# Tuning the minimum direct gap of Li2S (antifluorite) by pressure

Task: find the pressure at which the minimum direct gap of Li2S (antifluorite) reaches 5.831 eV, within 0.030 eV. Calculations with HSE06 in VASP answer this. The crystal structures were relaxed beforehand with PBEsol. The available settings are 0, 1.5, 3 and 6 GPa, and nothing in between can be run.

At 0 GPa, the first result is 5.473 eV.
Run one took an extreme setting and fell short. Settings on one side are all that is left. Trying 3 GPa gives 5.833 eV.
That is within the tolerance of the target, so the search ends.